Target density across crystals with the Heusler structure

This search looks for a density of 7.7 g/cm³, within 0.2 g/cm³, among 10 crystals with the Heusler structure, calculating one candidate at a time with revPBE in GPAW 26.7.0. The table lists the known mean atomic mass of each candidate.

```
candidate	mean atomic mass (u)
TiTaCu2	89
Y2ZnHg	111
AlRu2Mo	81
SrCaCd2	88
AlFe2Mo	59
TiTaMo2	105
AlFeCo2	50
MgFeCo2	50
TiTaRu2	108
CdFeCo2	72
```

Within crystals with the Heusler structure, earlier results indicate that the density is mostly higher where the mean atomic mass is higher. This guides which candidate comes next.

The search starts with TiTaCu2, which gives 9.8 g/cm³. The value exceeds the target, which points to a lower mean atomic mass. CdFeCo2, with 72 u, gives 8.8 g/cm³. Above the target. Next is AlFe2Mo, whose mean atomic mass is lower at 59 u, giving 7.7 g/cm³. This crystal is the one sought, and the search ends.